### How the biaxial strain in the (001) plane controls the density of Ta (bcc)

We want the biaxial strain in the (001) plane at which Ta (bcc) has a density of 16.377 g/cm³, give or take 0.010 g/cm³. To find it we run PBE calculations with VASP. What we have to work with is a fixed set of settings, namely -1, -0.5, 0, +0.5 and +1 %.

First we try 0 %. That gives 16.433 g/cm³.

The value so far is too high, and since stretching a crystal usually lowers its density, the next setting to try is +1 %, which gives 16.314 g/cm³.

From the last two runs, a straight line suggests about +0.47 %. So +0.5 % is next, being the nearest we have, and it comes out at 16.374 g/cm³.

This lands close enough to 16.377 g/cm³, so we are done after three runs.